There are 13 crystals of space group I4mm. We need one with a mean nearest-neighbour distance of 2.772 Å within 0.010 Å. Each candidate is run separately with EAM in LAMMPS.

For every candidate, the mean atomic mass is known in advance. It is given below.

| candidate | mean atomic mass (u) |
|---|---|
| Fe2Co2Ni | 57.6 |
| CoPdPt | 120.1 |
| Fe2Co3Ni2 | 58.0 |
| CoNi2Pd2 | 77.8 |
| Au3Pt3WMo | 182.0 |
| Fe2CoNi2 | 57.6 |
| Fe2Co2Ni3 | 57.9 |
| TaWMo | 153.6 |
| AgAu5Pt6 | 188.6 |
| FeNi3Pt | 85.4 |
| Fe2Co2Ni3Pt | 75.1 |
| Fe2CoPd2 | 76.7 |
| TiTaCu2Ag | 92.8 |

Guide for the choice: among crystals of space group I4mm, a higher mean atomic mass has mostly come with a larger mean nearest-neighbour distance in earlier results. First candidate: Fe2Co2Ni3Pt. Its mean nearest-neighbour distance is 2.495 Å. Too low. Next is a crystal with a higher mean atomic mass: Au3Pt3WMo, at 182.0 u. It gives 2.803 Å. Too high. We choose TaWMo, with a lower mean atomic mass of 153.6 u. It gives 2.767 Å. That matches the target of 2.772 Å. This is the crystal sought.